Finding the pressure that gives AlInAs2 (P-4m2) the wanted lattice thermal conductivity at 300 K

At which pressure does the lattice thermal conductivity at 300 K of AlInAs2 (P-4m2) reach 19.70 W/(m K), within 0.06 W/(m K)? I answer this question with PBEsol calculations in VASP. I can only run the calculation at the following settings: 0, 0.5, 1 and 2 GPa.

At 0.5 GPa the calculation gives 19.57 W/(m K). The value is too low. With only one run I cannot tell in which direction to move, so I try 0 GPa next and obtain 19.73 W/(m K). That is close enough to the target of 19.70 W/(m K), and I stop after two runs. If I interpolate between the runs, the value of exactly 19.70 W/(m K) lies at about 0.094 GPa.